The question is at which share of As replaced by P the lattice parameter a of AlAs (zinc blende) reaches 5.68 Å, within 0.01 Å. Calculations with PBE in VASP 6.6.1 answer it. The available settings are limited to 0, 25, 50, 75 and 100 %.

The first run is at 50 %. It gives 5.62 Å.

This value is too low. One run does not show which way to go. A second run is therefore made at 0 %. It gives 5.73 Å.

A straight line through the two latest runs suggests about 23 %. The run is made at 25 %, the closest available setting. It gives 5.67 Å.

The result falls inside the tolerance. The search is complete.